# Finding the pressure that gives Fe4N (Pm-3m) a set shortest interatomic distance

Task: find the pressure at which the shortest interatomic distance of Fe4N (Pm-3m) reaches 1.900 Å within 0.002 Å, using PBE calculations in the unnamed code. The calculations can be run at -2, -1, 0, 0.3, 0.7, 1.5, 3, 5, 7.5 and 10 GPa and at no other setting.

The first run, at 0 GPa, gives 1.893 Å. Pressure usually brings the atoms closer together. With the value too low, the search moves to -1 GPa, which gives 1.896 Å. Drawing a straight line through the last two results gives roughly -2.33 GPa. The closest setting, -2 GPa, yields 1.900 Å. The result is close enough to 1.900 Å, so the search is complete after three runs.